This record asks which of 14 crystals of space group Pm has a maximum zone-centre phonon frequency without LO shift of 971 cm⁻¹, to within 20 cm⁻¹. The maximum zone-centre phonon frequency without LO shift is calculated for one candidate at a time with SevenNet-l3i5 in SevenNet. For each candidate, the mean nearest-neighbour distance is already known from earlier calculations and is given here.

```
candidate    mean nearest-neighbour distance (Å)
TiTaNb2O8                                   1.97
Sr2TeSeO6                                   1.98
Ni2Pd2SiGe3                                 2.38
Hf2TiMoSi4                                  2.52
NiCu4Ag                                     2.52
Si3C                                        1.96
Co2Ni2Si3Ge                                 2.30
Pt4Si3Ge                                    2.45
HfTiNb3Ru5                                  2.69
CoNi2AuSi4                                  2.30
PtRu3SiGe3                                  2.48
Ni6Ir2Si3Ge                                 2.32
NbSi2Ge4Pb                                  2.52
Ni3Pd2PtSi2                                 2.35
```

For crystals of space group Pm, earlier results link a larger mean nearest-neighbour distance to a lower maximum zone-centre phonon frequency without LO shift in most cases, so candidates were chosen with this in mind.

Pt4Si3Ge is calculated first and gives 376 cm⁻¹. Too low. Moving to a smaller mean nearest-neighbour distance, the search takes Si3C, at 1.96 Å, which returns 977 cm⁻¹. As this is close enough to the target of 971 cm⁻¹, no further crystals were examined.